Target density of states near the Fermi level: a search among films with (010) faces

Which of these 11 films with (010) faces has a density of states near the Fermi level of 0.24 states/eV per atom, to within 0.02 states/eV per atom? We find out by calculating candidates one after another with PBE in VASP.

The mean nearest-neighbour distance for each candidate is already known from earlier calculations:

| candidate | crystal structure | film | mean nearest-neighbour distance (Å) |
|---|---|---|---|
| HfTiN(010) | Cmmm | 15.1 Å | 2.1364 |
| VWO4(010) | Cmmm | 13.7 Å | 1.9512 |
| HfTiRe2(010) | – | 9 Å, Hf at the surface | 2.6510 |
| WMo2(010) | Fmmm | 9.0 Å | 2.6794 |
| ScNbSi2(010) | Pmc2_1 | 15.6 Å | 2.5350 |
| HfTiN2(010) | Pmmn | 4.4 Å | 2.1384 |
| Si2C(010) | C2/m | 9.7 Å | 1.7688 |
| ZrSiGe(010) | Fdd2 | 11.4 Å | 2.6390 |
| TiMoGe2(010) | P-6m2 | 7.6 Å | 2.5831 |
| TiW(010) | Cmmm | 6.8 Å | 2.7021 |
| ZrSi(010) | Cmcm | 14.9 Å | 2.6507 |

Among films with (010) faces, those with a larger mean nearest-neighbour distance mostly have a higher density of states near the Fermi level as well, judging by earlier results. That shapes which candidate we try.

We start with WMo2(010). Its density of states near the Fermi level is 0.94 states/eV per atom. The result is above target, so a smaller mean nearest-neighbour distance is called for. HfTiN(010) has 2.1364 Å and comes out at 0.77 states/eV per atom. Too high. Next is Si2C(010), whose mean nearest-neighbour distance is smaller at 1.7688 Å, and it gives 0.23 states/eV per atom. So this is the one, and the search ends here.